The aim is to find the share of N replaced by P at which the mean nearest-neighbour distance of BN (Fmm2) reaches 1.6535 Å, to within 0.0200 Å. Calculations with GFN1-xTB in tblite are used for this. No settings other than 0, 25, 50, 75 and 100 % are available for calculation.

Starting at 0 % gives 1.4461 Å. The first run used a setting at one end of the available range, and its value was too low. Only settings on one side therefore remain, and the next is 50 %, which gives 1.5669 Å.

By a linear estimate the target lies at about 86 %. The nearest setting is 75 %, and it returns 1.6542 Å. That is close enough to 1.6535 Å, and the search finishes here.